**Finding the strain along [100] under uniaxial stress that gives MgZn5O6 (Cm) the wanted transverse strain**

This search looks for the strain along [100] under uniaxial stress at which the transverse strain of MgZn5O6 (Cm) equals -0.83 %, with a tolerance of 0.08 %. The calculations are done with PBE in Quantum ESPRESSO 7.5. Runs can be performed at -2.4, -1.2, +1.2 and +2.4 % and at no other settings.

A first calculation at -1.2 % yields 0.41 %. The value so far is too high. Since a crystal that is stretched in one direction usually shrinks across it, the next setting is +1.2 %. It gives -0.41 %.

A linear estimate from the last two results puts the target near +2.4 %. The closest setting available, +2.4 %, gives -0.83 %. The target was -0.83 %. This result is within the tolerance, so no further run is needed.